Objective: find the share of Sn replaced by Ge at which the lattice parameter a of LiSnNO (Pca2_1) reaches 5.491 Å within 0.020 Å. Each run is a PBEsol calculation in VASP 6.6.1. Runs are available only at the following settings: 0, 25, 50, 75 and 100 %.

The initial calculation at 50 % yields 5.587 Å. The value is too high, and the direction of change is not yet known. A second run at 0 % gives 5.766 Å. A straight line through the last two runs reaches the target at about 77 %. The nearest available setting is 75 %, which gives 5.500 Å. This is within the tolerance, and the search ends.